### Matching a target elastic constant C12 within a set of crystals that contain aluminium

The task is to find, among 13 crystals that contain aluminium, a crystal with an elastic constant C12 of 54.49 GPa, within 5.00 GPa. Each candidate is calculated in turn with PBE in VASP 6.6.1.

From earlier calculations we already know the volume per atom of each candidate:

| candidate | structure | volume per atom (Å³) |
|---|---|---|
| La2AlRuO6 | P4/mmm | 11.844 |
| ZnAlGaSe4 | I-4 | 24.972 |
| Mn3Al | Fm-3m | 11.646 |
| Al4Bi2SbP | P3m1 | 29.042 |
| SrLi3AlTe4 | P-43m | 31.877 |
| AlInP2 | P-4m2 | 23.423 |
| TiAl6W | P4/mmm | 15.433 |
| Al5InP6 | P31m | 21.660 |
| SrZnAlSi2 | P3m1 | 22.594 |
| Al2GaInP4 | P-4m2 | 22.129 |
| AlIn2N3 | I-4m2 | 14.050 |
| NbAl2Ru3 | P-3m1 | 14.380 |
| AlIn2As3 | I-4m2 | 27.396 |

Earlier results give us a hint for crystals that contain aluminium. Those whose volume per atom is larger mostly have an elastic constant C12 that is lower, so we pick candidates with that in mind. The search begins with NbAl2Ru3, which gives 142.36 GPa. Too high. We move to ZnAlGaSe4, whose volume per atom is larger at 24.972 Å³, and get 25.25 GPa. Linear estimate from the last two results: a volume per atom of about 22.327 Å³. The nearest remaining candidate is Al2GaInP4, with 22.129 Å³, and it gives 29.09 GPa. We need to go up, so we try a smaller volume per atom: Al5InP6 at 21.660 Å³, which gives 53.57 GPa. With this result within the tolerance, we have found our crystal after four runs in total.